Runs with PET-OMat-S in UPET are used to find a crystal with a Young's modulus of 180 GPa, within 10 GPa. There are 9 crystals that contain molybdenum to choose from, and they are calculated one at a time.

The table shows the formation energy for each candidate. These values were obtained in earlier calculations.

| candidate | structure | formation energy (eV/atom) |
|---|---|---|
| Al5RhMo2 | P4/mmm | −0.2549 |
| CrAlMoC | P6_3mc | −0.2008 |
| Nb3AlCuMo3 | Pmm2 | −0.0228 |
| TiNbAlMo | F-43m | −0.2235 |
| Re5Mo3 | P4/mmm | 0.1582 |
| Hf2NbMoN4 | P3m1 | −1.0275 |
| TiMoSi | P3m1 | −0.0480 |
| HfMoN2 | P312 | −0.9562 |
| Ta2NbMoP4 | P3m1 | −0.8639 |

Among crystals that contain molybdenum, a higher formation energy mostly goes with a lower Young's modulus. The search uses this to pick candidates. The first candidate is Ta2NbMoP4. Its Young's modulus comes out as 307 GPa. The result is too high. So the search turns to a higher formation energy. The choice is Al5RhMo2, at −0.2549 eV/atom. Its result is 174 GPa. The result matches the target of 180 GPa within the tolerance. The search ends with this crystal.